Step by step: matching a target work function among films with (100) faces

We have 9 films with (100) faces, and we want to find one with a work function of 3.3 eV, within 0.1 eV. The work function is calculated with PBEsol in GPAW 26.7.0, one candidate at a time.

Earlier calculations give us the mean nearest-neighbour distance of every candidate. These values are collected in the following table.

| candidate | crystal structure | film | mean nearest-neighbour distance (Å) |
|---|---|---|---|
| FeS2(100) | Pnnm | 4.4 Å | 2.14 |
| TiTa(100) | Cmmm | 9.7 Å | 2.74 |
| Sc3Pb(100) | I4/mmm | 4.3 Å | 3.01 |
| AlCuAg2(100) | I-4m2 | 5.7 Å | 2.70 |
| SiC(100) | Ama2 | 7.2 Å | 1.72 |
| ReMo4(100) | C2/m | 19.1 Å | 2.62 |
| AlBP2(100) | C2/m | 17.6 Å | 2.01 |
| WMoSi2Ge2(100) | – | 8 Å, Ge at the surface | 2.60 |
| TaMo(100) | Cmmm | 11.2 Å | 2.68 |

Among films with (100) faces, a larger mean nearest-neighbour distance mostly goes together with a smaller work function, as earlier results show. This gives us a useful hint for choosing the next candidate. We start with AlBP2(100), whose work function comes out as 5.3 eV. To bring the value down, a crystal with a larger mean nearest-neighbour distance is needed. Sc3Pb(100), with a mean nearest-neighbour distance of 3.01 Å, gives 3.3 eV. This matches the target of 3.3 eV, so this crystal is the one we were looking for. The search took two runs.